Here I try to find, out of 14 crystals that contain tungsten, one whose formation energy is -0.2092 eV/atom within 0.0400 eV/atom. Each candidate is calculated separately with rSCAN in VASP.

For each candidate, the volume per atom is available from earlier calculations:

| candidate | volume per atom (Å³) |
|---|---|
| NbWSb2 (P-6m2) | 20.41 |
| WMoSiC (P3m1) | 12.47 |
| WSiGe (I4mm) | 14.24 |
| TiAl10W (P312) | 15.47 |
| PtWGe (P-62m) | 15.34 |
| NbWCN (P3m1) | 10.76 |
| TaW2 (I4/mmm) | 16.37 |
| TiWN2 (P-6m2) | 9.91 |
| NbW2 (I4/mmm) | 16.44 |
| TiW2 (I4/mmm) | 15.77 |
| AlWN2 (P3m1) | 11.00 |
| W3Mo2N5 (P-6m2) | 10.11 |
| Ta2WMo (Heusler) | 16.67 |
| NbAl10W (P312) | 15.51 |

For crystals that contain tungsten, a larger volume per atom has mostly gone with a higher formation energy in earlier results, and this guided my choice.

Starting with TaW2, I obtain a formation energy of -0.1161 eV/atom. Too high, so next comes NbAl10W with a smaller volume per atom of 15.51 Å³, giving -0.2201 eV/atom. So this crystal is the one I was looking for, found after two runs.